### Tuning the band gap of Ge4SN4O (Cm) through the biaxial strain in the (001) plane

The aim is to find the biaxial strain in the (001) plane at which the band gap of Ge4SN4O (Cm) reaches 2.84 eV within 0.01 eV. Each run uses vdW-DF-cx in SIESTA. The geometries used here come from an earlier relaxation with LDA. Only the settings -3, -2, -1 and 0 % are available for calculation.

The first run, at 0 %, gives 2.73 eV.

A value that is too low at the end of the range leaves only one direction open. This was the case for the first run. The next run used -2 %. The calculation gave 2.91 eV.

From a straight line through the last two results, the target lies at about -1.2 %. The next run is at -1 % and gives 2.84 eV.

The target is met within the tolerance. The search ends with this run.